# Finding a crystal with a required lattice parameter a among crystals with the cubic perovskite structure

Here we search 13 crystals with the cubic perovskite structure for one with a lattice parameter a of 5.86 Å, accepting a deviation of 0.08 Å. The calculations, made one candidate at a time, use vdW-DF-cx in SIESTA.

The following table lists the known mean atomic mass of each crystal.

```
candidate	mean atomic mass (u)
LaCuO3	50.1
BaTaO3	73.3
CsPbF3	79.4
HfPbO3	86.7
BaNbO3	55.6
SrSnO3	50.9
LaAgO3	59.0
CaTiO3	27.2
KCdCl3	51.6
SrNbO3	45.7
KHgCl3	69.2
CsSnI3	126.5
CsSnBr3	98.3
```

To choose among the candidates, we can draw on earlier results for crystals with the cubic perovskite structure. In these, crystals with a higher mean atomic mass mostly have a larger lattice parameter a.

Our starting candidate is LaCuO3, whose lattice parameter a is found to be 3.84 Å. Since the value is too low, the next candidate should have a higher mean atomic mass. We take CsSnI3 (126.5 u) and find 6.22 Å. This is too high, so we next choose a crystal with a lower mean atomic mass: CsSnBr3, whose mean atomic mass is 98.3 u. It gives 5.84 Å. This crystal therefore meets the target of 5.86 Å, and the search is complete. It took three runs.